For Zr (hcp), we look for the pressure at which the Fermi velocity comes to 3.398 ×10⁵ m/s, allowing 0.008 ×10⁵ m/s either way. We use PBE in FLEUR MaX-R8.1 for each calculation. A different method, PBEsol, was used earlier to relax the crystal structures. For this question, the runs are limited to 0, 1.5, 3 and 4.5 GPa. Other settings cannot be computed here.

We start at 0 GPa and get 3.357 ×10⁵ m/s.

Here is what we know so far: the first run used the end of the range, and its value is too low. The remaining settings all lie on one side of it. Trying 1.5 GPa next, we get 3.401 ×10⁵ m/s.

This falls within the tolerance, so the search is finished.

For exactly 3.398 ×10⁵ m/s, interpolation between the runs gives a setting of about 1.40 GPa.